Target: a band gap of 4.15 eV, within 0.20 eV. Candidates: 10 crystals that contain nickel. Each is calculated in turn with HSEsol in VASP 6.6.1. Geometries were not relaxed here. They were taken from a relaxation with PBE.

The mean atomic mass of each candidate is already known:

| candidate | mean atomic mass (u) |
|---|---|
| Ni2TeSe (P-6m2) | 80.99 |
| NiH4Cl2O2 (C2/m) | 18.40 |
| NiP2 (C2/c) | 40.21 |
| LiNiBrO6 (P312) | 26.84 |
| LiNiIO6 (P312) | 32.06 |
| Li3Ni2SbO6 (C2/c) | 29.66 |
| CaNiSi2O6 (C2/c) | 25.09 |
| CdNiSi2O6 (C2/c) | 32.33 |
| Co4NiPdPt2O8 (C2/m) | 57.44 |
| KNiF3 (cubic perovskite) | 30.96 |

For crystals that contain nickel, earlier results indicate that the band gap is mostly smaller where the mean atomic mass is higher. The search uses this to decide which candidate to try.

Run 1 is LiNiBrO6. Its band gap comes out as 2.71 eV.

That is too low. So the next candidate has a lower mean atomic mass: NiH4Cl2O2, with 18.40 u. It gives 4.17 eV.

That matches 4.15 eV. Search done after two runs.